The biaxial strain in the (110) plane at which the volume per atom of CsBr (CsCl type) reaches 38.871 Å³, within 0.100 Å³, is sought here by calculations with PBEsol in VASP 6.6.1. The settings considered here are restricted to -2.4, -1.2, 0, +1.2 and +2.4 %.

The first run, at -1.2 %, yields 37.693 Å³. It is known that stretching a crystal usually gives it more volume. With the current value too low, the calculation was therefore repeated at 0 %, which yielded 38.295 Å³. A straight line through the last two runs reaches the target at about +1.1 %. The nearest available setting, +1.2 %, gives 38.892 Å³. The target is thus reached within the tolerance, and the search was completed after three runs.